We want the strain along [010] under uniaxial stress at which TiO2 (C2/m) has a band gap of 2.766 eV, give or take 0.007 eV, and find it with PBEsol in Quantum ESPRESSO 7.5. We can run calculations at -1.5, -0.75, 0, +0.75 and +1.5 % and at no other settings.

The search begins with a run at 0 %, giving 2.799 eV.

The value is too high, but one run alone does not tell us which way to move. A second run at +0.75 % gives 2.765 eV.

The result lies within the tolerance, which ends the search after two runs.